Which of the crystals that contain indium has the wanted effective hole mass

Using LAK in VASP, we calculate the effective hole mass of 14 crystals that contain indium one by one until a value of 0.49 mₑ, within 0.05 mₑ, is found. The atomic positions and cell shapes had already been relaxed with r2SCAN before the present calculations.

We begin from the minimum direct gap of the candidates, taken from earlier calculations and given in the table that follows.

| candidate | structure | minimum direct gap (eV) |
|---|---|---|
| GaIn4P5 | Imm2 | 1.7 |
| AlIn2AsN4 | I-4 | 0.9 |
| In3As2P | Imm2 | 0.9 |
| YSc4InN6 | C2/m | 2.0 |
| YSc4InN6 | Cm | 1.2 |
| Al5InSb4As2 | P3m1 | 1.0 |
| In8As5P3 | Pm | 0.9 |
| Al2InBP4 | Cm | 1.0 |
| AlGaIn4N6 | Cm | 1.1 |
| YScIn2N4 | Pm | 1.9 |
| Al5InP6 | P3m1 | 2.5 |
| AlGa3InP5 | R3m | 2.0 |
| GaInSb2 | Pmn2_1 | 0.3 |
| AlInO3 | Imma | 2.8 |

To guide the choice, we rely on earlier results for crystals that contain indium: in these, a larger minimum direct gap is mostly found together with a larger effective hole mass.

1. The search opens with Al5InSb4As2, which gives 0.21 mₑ.
2. We are below the target, so a crystal with a larger minimum direct gap comes next. For YSc4InN6 (Cm), with 1.2 eV, the value is 0.43 mₑ.
3. This is too low, so the next candidate should have a larger minimum direct gap. We take GaIn4P5, with a minimum direct gap of 1.7 eV, and obtain 0.26 mₑ.
4. With GaIn4P5 the value moves away from the target, which shows that the minimum direct gap is not the only factor. We carry on with the search. We are below the target, so a crystal with a larger minimum direct gap comes next. For YSc4InN6 (C2/m), with 2.0 eV, the value is 0.51 mₑ.

This crystal therefore meets the target of 0.49 mₑ within the tolerance, and the search ends after four runs.